Using UPET with PET-OMat-S, the density was computed candidate by candidate to find which of 10 crystals that contain oxygen comes to 6.9 g/cm³ within 0.2 g/cm³.

The table that follows gives the mean atomic mass of each candidate, known in advance.

```
candidate      structure  mean atomic mass (u)
Hf4TiSi2SnO16      P-4m2                    50
Ti2TaNbO8             Pm                    41
CaV4CuO12            P-1                    28
ZrSiO4          I4_1/amd                    31
ZrTiPb2O6         P4/mmm                    65
LiNbWO6               R3                    42
LaCoAsO           P4/nmm                    72
KNbO3               P4mm                    36
LiNiAsO4             I-4                    29
NbFePb2O6           Amm2                    66
```

In earlier results for crystals that contain oxygen, a higher mean atomic mass usually came with a higher density. Candidates were selected with this in mind.

The first candidate is ZrTiPb2O6, with a calculated density of 7.9 g/cm³.

Too high. A crystal with a lower mean atomic mass is chosen, Hf4TiSi2SnO16 (50 u), and gives 6.9 g/cm³.

Because this result lies within the tolerance, this crystal is the one sought, identified after two runs.